This search looks for the pressure at which the volume per atom of Cu5Br4F (I4/mmm) comes to 17.5 Å³, to within 0.1 Å³. GFN1-xTB calculations, run in tblite 0.8.0. We can compute at 0, 3, 6 and 9 GPa, and at no setting in between.

The first calculation, at 0 GPa, returns 19.6 Å³. As pressure lowers the volume per atom, a value that is too high calls for a step toward 6 GPa. That run gives 18.1 Å³.

Drawing a line through the last two results gives about 8.4 GPa. At 9 GPa the result is 17.5 Å³. The target is met within tolerance after three runs. No further runs.